Using PBE in SIESTA 5.4.2, we look for a crystal with a formation energy of -0.45 eV/atom, within 0.09 eV/atom, among 15 crystals that contain magnesium. The candidates are calculated one by one. Earlier calculations give the volume per atom of each candidate, listed in the table below.

```
candidate,volume per atom (Å³)
MgO (rock salt),9.8
Mg5CoO6 (P3m1),12.3
Ba3MgP2O (P4/mmm),32.5
Mg3CdCo2Te6 (Pm),31.8
MgZn2GeO4 (P-42m),13.5
Mg6TeSeS4 (P3m1),25.9
Mg4CuO5 (I4/mmm),9.8
Mg3P2O8 (R-3m),10.1
Mg2TeS (P3m1),29.0
MgTa2SnO8 (Amm2),14.1
MgCd2HgTe4 (Cm),35.5
MgZn2O3 (Cmc2_1),12.3
Mg3AsP (Cmme),23.3
Ca2MgP2O8 (R-3m),11.3
Mg5TeSeS3 (R3m),26.4
```

We pick candidates with one trend in mind. In earlier results for crystals that contain magnesium, a larger volume per atom mostly came with a higher formation energy. Our first run is for MgZn2O3, which gives -1.98 eV/atom. The result is below the target. We therefore pick a crystal with a larger volume per atom, Mg2TeS (29.0 Å³), and get -1.10 eV/atom. Since we are below the target, we move to a larger volume per atom and try Ba3MgP2O, with a volume per atom of 32.5 Å³. This gives -1.35 eV/atom. With Ba3MgP2O, the result moved the wrong way. The rule of thumb does not always hold, so other things besides the volume per atom matter. The search continues. We need a higher result, which points to a larger volume per atom. MgCd2HgTe4, with 35.5 Å³, gives -0.45 eV/atom. The result is within the tolerance, and this crystal is the one the search was after.